The band gap across crystals that contain lithium and the search for a desired value

Calculations with VASP 6.6.1, using PBEsol, are performed candidate by candidate in order to find which of 11 crystals that contain lithium has a band gap of 1.12 eV, within 0.08 eV. From earlier work, the mean nearest-neighbour distance is available for each of the candidates, and is collected in the following table.

| candidate | structure | mean nearest-neighbour distance (Å) |
|---|---|---|
| LiAgPtSn | F-43m | 2.768 |
| LiO | Pnma | 1.759 |
| LiCd | Fd-3m | 2.863 |
| LiAgIr2O6 | R3 | 1.980 |
| Li2VMoO4 | C2/m | 2.027 |
| Li3Sb | Fm-3m | 2.811 |
| LiPt2S3 | R-3m | 2.415 |
| Li3PO4 | Pmn2_1 | 1.693 |
| LiAgF2 | I-42d | 1.975 |
| Li2InPb | P6_3/mmc | 2.872 |
| LiBiO3 | C2/m | 2.106 |

Which candidate to try is decided with reference to crystals that contain lithium, for which earlier work shows that a larger mean nearest-neighbour distance is mostly accompanied by a smaller band gap.

Starting with LiO, one obtains a band gap of 1.95 eV. The value lies above the target, and LiAgIr2O6, whose mean nearest-neighbour distance of 1.980 Å is larger, is tried next. The result is 0.00 eV. The two most recent results, taken as lying on a straight line, indicate a mean nearest-neighbour distance of approximately 1.853 Å. LiAgF2, with 1.975 Å, is closest to this and yields 1.16 eV. The target of 1.12 eV is matched to within the tolerance, and the search among the crystals stops here.